Screening crystals of space group Cm that contain phosphorus for a target Young's modulus

The aim is to find, among 14 crystals of space group Cm that contain phosphorus, a crystal whose Young's modulus is 78.15 GPa to within 6.00 GPa. Candidates are calculated one after another using MACE-MPA-0 in MACE. Previous calculations give the following formation energies for the candidates.

<table>
<tr><th>candidate</th><th>formation energy (eV/atom)</th></tr>
<tr><td>Ta3V3AsP5</td><td>-0.76</td></tr>
<tr><td>Al3In2As4P</td><td>-0.38</td></tr>
<tr><td>Ga2In4Sb2AsP3</td><td>-0.20</td></tr>
<tr><td>AlGaIn3P5</td><td>-0.34</td></tr>
<tr><td>Ga5Sb2As2P</td><td>-0.27</td></tr>
<tr><td>Ga5AsP2N2</td><td>-0.25</td></tr>
<tr><td>Al3Ga3PN5</td><td>-0.77</td></tr>
<tr><td>AlIn3SbAsP2</td><td>-0.24</td></tr>
<tr><td>YAl3P2N2</td><td>-0.96</td></tr>
<tr><td>Na4Mg4SbP3</td><td>-0.41</td></tr>
<tr><td>Ga5In3SbAsP6</td><td>-0.28</td></tr>
<tr><td>Ga7InAs3P5</td><td>-0.37</td></tr>
<tr><td>Al2Ga6As7P</td><td>-0.40</td></tr>
<tr><td>In4SbAsP2</td><td>-0.18</td></tr>
</table>

Previous calculations on crystals of space group Cm that contain phosphorus show that a lower Young's modulus is mostly found together with a higher formation energy. The next candidate is chosen with this in mind.

The first result, for Ga7InAs3P5, is 100.84 GPa. The last value being too high, Ga5In3SbAsP6 follows, with a higher formation energy of -0.28 eV/atom. It returns 85.69 GPa. A linear estimate places the target at a formation energy of about -0.24 eV/atom. The closest remaining choice, AlIn3SbAsP2 with -0.24 eV/atom, returns 66.86 GPa. The result is too low, so a crystal with a lower formation energy is taken next: Ga5Sb2As2P, with a formation energy of -0.27 eV/atom. It gives 76.99 GPa. This crystal therefore meets the requirement, and the search concludes after four runs.